The biaxial strain in the (010) plane that brings Mg3Zn5O8 (Imm2) to the wanted band gap

The question is at which biaxial strain in the (010) plane the band gap of Mg3Zn5O8 (Imm2) reaches 1.609 eV, within 0.007 eV. I answer it with PBE calculations in GPAW. The available runs cover -0.75, 0, +0.75 and +1.5 %, with nothing in between.

I start at 0 % and get 1.663 eV. Too high so far, and one point does not show which way to move. A second run at +0.75 % gives 1.613 eV. That result is close enough to 1.609 eV, and the search ends after two runs.